Tuning the band gap of Zn5TeSeS3 (Imm2) by biaxial strain in the (001) plane

The question is at which biaxial strain in the (001) plane the band gap of Zn5TeSeS3 (Imm2) reaches 2.082 eV, within 0.006 eV. Calculations with HSE06 in VASP answer it. Before these calculations, all structures had been relaxed with r2SCAN. Runs are available only at -1.5, -1, -0.5 and 0 %.

Starting at 0 %, the calculation gives 2.118 eV.

The starting setting was the most extreme one available. Its value exceeded the target. Settings on the far side do not exist, so the search moved the other way. With -1 %, the value is 2.039 eV.

A straight line through the last two runs reaches the target at about -0.46 %. The nearest available setting is -0.5 %. It gives 2.084 eV.

This is within the tolerance of the target, so the search stops.